The pressure is varied until the lattice parameter a of TaVO5 (I4mm) comes to 5.0810 Å, within 0.0020 Å. The runs use PBE in ABINIT. The search is limited to the settings 0, 4, 8 and 12 GPa, since runs are possible there and nowhere else.

The first run, at 0 GPa, gives 5.1224 Å. The current result is too high, and pressure usually shortens the lattice parameters. The search therefore continues with 8 GPa, which gives 5.0867 Å. The direction was right, but the step was too short. Going further to 12 GPa gives 5.0822 Å. This result is close enough to the target, so no further run is needed.